Among 13 crystals of four elements, one with an effective electron mass of 1.4 mₑ, within 0.1 mₑ, is sought. Candidates are calculated one at a time with PBE in GPAW.

Earlier calculations supply the band gap of the candidates, which the table below collects.

\begin{tabular}{lr}
\hline
candidate & band gap (eV) \\
\hline
SiSn2CO8 (C2) & 2.45 \\
RbK3Cd4Cl12 (Im-3m) & 1.78 \\
CaPbB4C4 (I422) & 0.30 \\
Fe2SbAsS2 (Pc) & 0.63 \\
Mg3Zn5Se7S (Pm) & 1.61 \\
Cs7RbPb2Cl12 (R32) & 4.31 \\
HfTiPb2O6 (R3m) & 2.61 \\
Sc2TaNbO8 (Cmmm) & 2.23 \\
CsRbPb2Br6 (P4/mmm) & 1.72 \\
BaNb2Bi2O11 (R-3m) & 0.76 \\
HfTiSi2O8 (I-4m2) & 2.51 \\
SiGe2PbO8 (P2) & 0.87 \\
ZrSiN2O (Cc) & 3.34 \\
\hline
\end{tabular}

Earlier results for crystals of four elements show that those with a larger band gap mostly have a larger effective electron mass. The choice of candidate follows this rule. The search starts with SiGe2PbO8, which gives 0.2 mₑ. The result is too low, which points to a larger band gap. The next candidate is therefore Sc2TaNbO8, with a band gap of 2.23 eV, and it gives 1.0 mₑ. A linear estimate from the last two results places the target near a band gap of 2.91 eV. The closest remaining candidate is HfTiPb2O6 (2.61 eV), which gives 1.4 mₑ. This crystal matches the target, and the search ends here.